Adjusting strain along [010] under uniaxial stress to reach a chosen band gap in Si5GeN8 (Pm)

For Si5GeN8 (Pm), I searched for the strain along [010] under uniaxial stress that brings the band gap to 3.443 eV ± 0.030 eV. All runs used PBE in the unnamed code. Calculations can be carried out at -1.5, 0, +1.5 and +3 % and at no other setting.

At 0 %, the first result was 3.901 eV. With the value too high and only one run done, I chose +3 % as a probe. It gave 3.462 eV. The result lies within the tolerance of the target, so no further runs are needed.